Among 12 point defects in crystals that contain vanadium, we seek one whose substitution energy equals −0.9 eV within 0.2 eV, evaluating the candidates one after another with HSE06 in the unnamed code.

For each candidate, the distance to the site's neighbours has already been calculated, and these values are collected in the following table.

```
candidate  crystal structure                      defect  mean distance to neighbours (Å)
V3Sn                   Pm-3n  Ti-doped, cell of 32 atoms                            2.893
CaV2O6                  C2/m  Se-doped, cell of 54 atoms                            2.173
Ta2VO6              P4_2/mnm  Bi-doped, cell of 36 atoms                            2.269
VIr3              Cu3Au type  Pt-doped, cell of 32 atoms                            2.700
VB2                   P6/mmm  Ga-doped, cell of 24 atoms                            1.926
V3Ge                   Pm-3n  As-doped, cell of 32 atoms                            2.623
LuVO4               I4_1/amd   P-doped, cell of 36 atoms                            2.105
VMo4Si2Ge             I4/mcm  Al-doped, cell of 32 atoms                            2.610
CaV2O5                  Pmmn   S-doped, cell of 32 atoms                            2.065
V2AuPdS4               P-3m1  Mn-doped, cell of 32 atoms                            2.281
V                        bcc  Bi-doped, cell of 32 atoms                            2.755
V2O3                    R-3c  Sn-doped, cell of 40 atoms                            2.059
```

Earlier results for point defects in crystals that contain vanadium show that those with a larger distance to the site's neighbours mostly have a lower substitution energy, and this guided the choice of candidates. The first candidate is Se-doped CaV2O6, whose substitution energy comes out as 3.3 eV. Since the result lies above the target, we turn to a crystal with a larger distance to the site's neighbours, namely As-doped V3Ge (2.623 Å), which yields −0.8 eV. This crystal therefore meets the target of −0.9 eV, which completes the search after two runs.